Among 10 crystals that contain tin, one is sought whose volume per atom equals 25.70 Å³ within 0.60 Å³. Each candidate is calculated in turn with rSCAN in VASP 6.6.1.

The table lists each candidate together with its mean atomic mass, which is already known.

| candidate | mean atomic mass (u) |
|---|---|
| NiCuSnBi (P3m1) | 112.5 |
| CaSnO3 (R-3) | 41.4 |
| Cs2SnBr6 (Fm-3m) | 96.0 |
| CuAgSnBi (P3m1) | 124.8 |
| Ba2ZrSnO6 (Fm-3m) | 58.1 |
| Sn2SeS (P4/mmm) | 87.1 |
| AuSn4 (Ccce) | 134.4 |
| SnC (zinc blende) | 65.4 |
| TaSn (P6_3/mmc) | 149.8 |
| GeSn (Pmna) | 95.7 |

Earlier results for crystals that contain tin show that those with a higher mean atomic mass mostly have a larger volume per atom. This guides the choice of candidates.

For the first candidate, Ba2ZrSnO6, the calculated volume per atom is 14.43 Å³. This is too low, so the next candidate should have a higher mean atomic mass: NiCuSnBi, with 112.5 u. It gives 19.06 Å³. The value falls short of the target. The next choice is TaSn, which has a higher mean atomic mass of 149.8 u, and the calculation gives 27.33 Å³. Drawing a straight line through the two most recent results points to a mean atomic mass near 142.4 u. Among the crystals left, AuSn4, at 134.4 u, is nearest, and its result is 25.42 Å³. This crystal meets the target of 25.70 Å³ within the tolerance, and the search ends after four runs.